## Choosing the biaxial strain in the (110) plane that gives KCl (rock salt) a target in-plane stress

Let us find the biaxial strain in the (110) plane at which KCl (rock salt) reaches an in-plane stress of 0.603 GPa, to within 0.070 GPa. We try settings one at a time, calculating each with the unnamed plane-wave code at the r2SCAN level. Keep in mind that results can be obtained for -2, -1, +1 and +2 % only, so those are the settings we can check.

At +1 %, the first calculation gives 0.338 GPa.

The current value is too low, and more stretching needs more tensile stress. Both together point to +2 % as the next setting. Running it gives 0.651 GPa.

The result falls within the tolerance, so the search is finished after two runs.

Interpolated between the calculated points, the exact value of 0.603 GPa falls near +1.85 %.